# Screening crystals of space group P6_3/mmc by their Young's modulus

The task is to find, among 12 crystals of space group P6_3/mmc, one with a Young's modulus of 34 GPa (within 4 GPa). Candidates are calculated one by one using optB88-vdW in CP2K. For reference, the table below gives the volume per atom of the candidates, taken from earlier calculations.

\begin{tabular}{lr}
\hline
candidate & volume per atom (Å³) \\
\hline
InSe & 31.0 \\
BP & 16.2 \\
RuSe2 & 21.2 \\
LiTaSe2 & 18.4 \\
WSe2 & 21.3 \\
Ge & 24.2 \\
Sn & 37.5 \\
GaP & 25.3 \\
HfSe2 & 25.8 \\
ReTe2 & 27.8 \\
Si & 20.4 \\
LiTaTe2 & 23.2 \\
\hline
\end{tabular}

In earlier results for crystals of space group P6_3/mmc, the Young's modulus was mostly lower where the volume per atom was larger. This helps decide which candidate to try.

1. The search opens with Ge, whose Young's modulus is 98 GPa.
2. The result is too high. We move to InSe, whose volume per atom is larger at 31.0 Å³, and get 33 GPa.

Found it after two runs. The search ends.